The aim here is to find the biaxial strain in its plane at which W3MoSe8 (single layer) has a band gap of 1.411 eV to within 0.010 eV. We address this with PBEsol in VASP. Runs are available at 0, +1, +2 and +3 % and at no other settings.

At 0 %, the starting point, the result is 1.585 eV.

Because the first run was already at a limit of the range and came out too high, the remaining choices all fall on one side. +2 % was next in line and produced 1.411 eV.

That result lies within the tolerance, and no further runs were needed. The search took two runs in total.